This search uses SevenNet-l3i5 in SevenNet to find out at which biaxial strain in the (001) plane the volume per atom of Hg5Te3Se2 (R3m) comes to 34.992 Å³, within 0.060 Å³. Runs can be done only at 0, +1, +2 and +3 %, and at no other settings.

Run one is at +3 % and comes out at 35.795 Å³.

The value so far is too high. Since stretching a crystal usually gives it more volume, the next run uses +1 %, which gives 34.955 Å³.

That is within tolerance of the target, so the search stops here after two runs.